# Finding the biaxial strain in the (001) plane that gives GaIn6As2P5 (I4mm) a set density

At which biaxial strain in the (001) plane would the density of GaIn6As2P5 (I4mm) come to 5.635 g/cm³, within 0.008 g/cm³? We answered this with PET-OMat-S runs in UPET. Only the settings 0, +0.8, +1.6 and +2.4 % were accessible to the calculations.

A first run at 0 % gave 5.744 g/cm³. The value was too high. Since stretching a crystal usually lowers its density, the next run used +0.8 %, which gave 5.690 g/cm³.

A straight line through the last two runs reached the target at about +1.61 %. The nearest available setting was +1.6 %, which gave 5.636 g/cm³. That result lay close enough to the target of 5.635 g/cm³, so no further runs were made.